### Locating a target band gap among crystals that contain zinc

Among 12 crystals that contain zinc, one with a band gap of 0.44 eV to within 0.10 eV is sought. Each candidate in turn is calculated with LDA in SIESTA 5.4.2.

For all candidates, the mean atomic mass is known beforehand. It is listed below.

```
candidate     structure  mean atomic mass (u)
ZnCdSe2O6        P2_1/c                    43
Sc2ZnIr         Heusler                    87
MgZn2CdSe4         P3m1                    73
MgZnMo2O8            P2                    34
Mg5ZnO6            C2/m                    24
Zn4NiCu3         I4/mmm                    64
ZnCu2PbSe2S2       Fmm2                    78
MgZnO2           P4/mmm                    30
Zn2Cd2TeSe3         R3m                    90
MgZn2S3              Cc                    42
Zn3CdO4              Pm                    47
ZnCu2SnSe3S          Cm                    73
```

Among crystals that contain zinc, a higher mean atomic mass has mostly gone together with a smaller band gap in earlier results, and the choice of candidates follows this trend. The calculation for the first candidate, Zn4NiCu3, yields 0.00 eV. This is too low, so a crystal with a lower mean atomic mass comes next: Zn3CdO4, with a mean atomic mass of 47 u. It gives 0.44 eV. The result agrees with 0.44 eV within the tolerance, which identifies this crystal as the one sought.